Progress on finding the isotropic strain that gives Nb (bcc) the wanted volume per atom

For Nb (bcc) we set out to find the isotropic strain at which its volume per atom reaches 16.6 Å³, within 0.1 Å³, by calculation with LDA in the unnamed plane-wave code. The set of settings we were able to run comprises -2.5, -1, -0.5, 0, +2 and +3 % and nothing else.

The first run, at 0 %, gave 17.1 Å³. Since a stretched lattice has more volume per atom, and the value found so far was too high, the search shifted to -0.5 %, where the result was 16.9 Å³. The last two runs, joined by a straight line, point to about -1.25 %. At -1 %, the nearest setting we could use, the calculation gave 16.6 Å³. This lies within the tolerance, so the search ended here after three runs.